TiAsCl (P3m1): setting the band gap by changing the biaxial strain in the (0001) plane

The target is a band gap of 1.175 eV for TiAsCl (P3m1), with a tolerance of 0.010 eV. The biaxial strain in the (0001) plane is varied, and each setting is calculated with r2SCAN+rVV10 in VASP. Only the values 0, +1, +2 and +3 % can be sampled in the calculations.

A first run at 0 % yields 0.969 eV. Run one used the outermost setting, and the value came out too low. The remaining settings are all on one side. The search moved to +1 %. This run gave 1.085 eV.

From a straight line through the last two points, the target lies at about +1.8 %. The run at +2 % gives 1.142 eV. The last two runs, joined by a straight line, point to about +2.6 %. At +3 %, the nearest available setting, the result is 1.182 eV. This value is close enough to the target. The search is complete after four runs.

The table below lists all runs in the order in which they were made.

\begin{tabular}{lr}
\hline
strain (\%) & band gap (eV) \\
\hline
0 & 0.969 \\
1 & 1.085 \\
2 & 1.142 \\
3 & 1.182 \\
\hline
\end{tabular}